The task is to determine at which strain along [001] under uniaxial stress the minimum optical phonon frequency of ScAl2InN4 (I-4) comes to 187.64 cm⁻¹ within 0.40 cm⁻¹. Each run is a PBEsol calculation in the unnamed plane-wave code. Runs are available only at -2.4, -1.2, 0, +1.2 and +2.4 %, and no intermediate settings may be used.

Our first run is made at 0 %, and it gives 185.34 cm⁻¹. The result falls short of the target. To learn which way to go, we add a run at +2.4 %, which yields 180.92 cm⁻¹. If the last two results are joined by a straight line, the target falls at about -1.2 %. We calculate at -1.2 %, the available setting nearest to it, and get 187.56 cm⁻¹. This is within the tolerance of the target, so the search ends here.